At what strain along [1-100] under uniaxial stress does Ga4TeSe3 (P6_3mc) reach a volume per atom of 26.49 Å³, within 0.01 Å³? I worked it out with rev-vdW-DF2 calculations in Quantum ESPRESSO 7.5. The only settings I can do runs at are 0, +0.5, +1 and +1.5 %.

At 0 % the first calculation gives 26.34 Å³.

So far the value is too low. We know that stretching a crystal usually gives it more volume, so the next setting I tried was +0.5 %. It gave 26.41 Å³.

Linearly, the last two runs point to about +1.07 %. I used +1 %, the nearest available setting, which comes out at 26.49 Å³.

That falls inside the tolerance, and the search took three runs in total.